Which of these 15 crystals that contain silicon comes to a minimum direct gap of 0.9 eV, within 0.2 eV? Each is calculated in turn with r2SCAN using VASP 6.6.1.

For each candidate, the formation energy is already known from previous calculations:

| candidate | structure | formation energy (eV/atom) |
|---|---|---|
| CuAgHgSiS4 | I-4 | −0.458 |
| FeSi | P2_13 | −0.280 |
| NaAlSiO4 | P6_3 | −2.986 |
| SiGeSn2O8 | R3m | −1.834 |
| Si2CO6 | C2 | −2.328 |
| Si5Ge5Sn2 | Cm | 0.094 |
| TaAlSiGeO8 | I-4m2 | −2.710 |
| CuSiPS | R3m | −0.427 |
| Si11Sn | C2 | 0.046 |
| Sc2Si2O7 | Fd-3m | −3.412 |
| Si2N2O | Cmc2_1 | −1.876 |
| Si5Sn | P31m | 0.101 |
| SiGe3 | P2_1/m | 0.025 |
| Sr2MgSi2O7 | P-42_1m | −3.285 |
| MgSiO3 | Imm2 | −2.864 |

Earlier results for crystals that contain silicon show that those with a higher formation energy mostly have a smaller minimum direct gap. This guides the choice among the candidates.

We begin with Si2N2O. Its minimum direct gap comes out as 5.6 eV. The last value is too high. A higher formation energy points to Si5Sn, at 0.101 eV/atom, which gives 0.8 eV. Its value matches the target of 0.9 eV within the tolerance, so this is the crystal the search looked for.